# Finding the right biaxial strain in the (001) plane for a chosen density in SiGe2C (P-4m2)

The aim is to find the biaxial strain in the (001) plane that gives SiGe2C (P-4m2) a density of 4.778 g/cm³, within 0.020 g/cm³. This is worked out with a series of calculations using r2SCAN in GPAW. The choice is limited to the settings that can actually be calculated, namely -3, -1.5, 0, +1.5 and +3 %.

A first calculation at 0 % yields 4.678 g/cm³.

The value so far is too low. Since stretching a crystal usually lowers its density, the next setting to try is -3 %, which gives 4.878 g/cm³.

On a straight line through the last two points, the target sits at about -1.5 %. The closest setting available is -1.5 %, with a result of 4.776 g/cm³.

This meets the target of 4.778 g/cm³ within the tolerance, so no further runs are needed. In all, the search took three runs.